The volume per atom of Hg2SnSe4 (I-4) should come to 26.291 Å³, within 0.030 Å³. I searched for the biaxial strain in the (001) plane that does this, using LDA in VASP 6.6.1. We can only run it at -3, -2, -1 and 0 %.

The first run, at 0 %, gave 26.731 Å³. We are too high at this point. It is known that stretching a crystal usually gives it more volume. That points to -1 %, which gives 26.516 Å³. A straight line through the two latest results hits the target near -2.0 %. The nearest setting is -2 %, and there the result was 26.294 Å³. This lies within the tolerance of the target. The search took three runs.

All runs are in the table below, first to last.

| strain (%) | volume per atom (Å³) |
|---|---|
| 0 | 26.731 |
| -1 | 26.516 |
| -2 | 26.294 |